We look for a crystal among 9 films that contain oxygen whose electron affinity is 1.397 eV, to within 0.200 eV. Each candidate is calculated separately with LAK, using VASP. All structures come from a preceding relaxation carried out with LDA.

Earlier calculations already give the band gap for every candidate. These values are collected in the following table.

```
candidate      crystal structure                    film  band gap (eV)
HfSnO4(100)                 Cmmm                  13.4 Å          2.157
TaNO(001)                 P2_1/c                  10.1 Å          2.262
Ge3S2O4(101)                   –   7 Å, S at the surface          1.711
Ta2O5(001)                  C2/m                  13.8 Å          2.815
CaZrO3(11-20)               P3m1                   7.1 Å          3.873
ZrSi3O8(100)                Cmmm                   8.9 Å          2.731
Ge3Se2O4(101)                  –  7 Å, Se at the surface          1.162
GeO2(101)                      –   7 Å, O at the surface          1.923
NaCNO(11-20)                 R3m                   3.5 Å          5.430
```

Earlier results for films that contain oxygen show that those with a larger band gap mostly have a smaller electron affinity. This guides the choice of the next candidate.

The first calculation, for TaNO(001), gives 4.919 eV. We are above the target and go to a larger band gap: the calculation for NaCNO(11-20), with a band gap of 5.430 eV, yields 1.467 eV. Hence this crystal is the one we set out to find, and the search ends.